# Finding the strain along [001] under uniaxial stress that gives Bi2SeO2 (I4/mmm) a target band gap

We search for the strain along [001] under uniaxial stress that sets the band gap of Bi2SeO2 (I4/mmm) to 1.047 eV within 0.020 eV. Each run uses HSE06@PBE in GPAW. The geometries come from an earlier relaxation with PBEsol. Calculations are available only at -4.5, -3, -1.5 and 0 %.

We start at 0 %. This gives 1.198 eV. The opening run, at an extreme setting, returns too high a value. This leaves settings on one side only. With -1.5 %, the result is 1.147 eV. The last two runs define a straight line. This line meets the target at about -4.4 %. We use -4.5 %, the nearest available setting, and obtain 0.895 eV. A linear estimate from the last two runs points to about -2.7 %. We run the closest available setting, -3 %. This yields 1.052 eV. The search is complete after four runs, as this result lies within the tolerance.